Search among crystals that contain molybdenum by minimum direct gap

Calculations with vdW-DF-C09 in SIESTA 5.4.2 are made, candidate by candidate, to find which of 9 crystals that contain molybdenum reaches a minimum direct gap of 0.675 eV within 0.040 eV. The geometries used here were obtained from an earlier relaxation with rev-vdW-DF2.

Each candidate is listed below with its known mean atomic mass.

\begin{tabular}{lrr}
\hline
candidate & structure & mean atomic mass (u) \\
\hline
WMo3Te5Se3 & P3m1 & 112.2 \\
WMoO6 & Pmc2\_1 & 47.0 \\
Mo4Te7Se & Pm & 113.0 \\
WMoTe3S & Pmc2\_1 & 115.8 \\
WMoTe2Se2 & Cm & 115.5 \\
Mo2Te3S & Cm & 101.1 \\
W2Mo2TeSe7 & P3m1 & 103.3 \\
WMo3Te6Se2 & P3m1 & 116.3 \\
MoS2 & P6\_3/mmc & 53.4 \\
\hline
\end{tabular}

For crystals that contain molybdenum, earlier results indicate that the minimum direct gap is mostly smaller where the mean atomic mass is higher. Candidates are chosen accordingly.

The minimum direct gap of WMoTe2Se2, taken first, comes out as 1.012 eV.

A higher mean atomic mass is sought because the last value is too high. The candidate WMo3Te6Se2 (116.3 u) is taken and gives 0.690 eV.

This result is close enough to 0.675 eV, and the crystal is taken as the one sought. In total, two runs were made.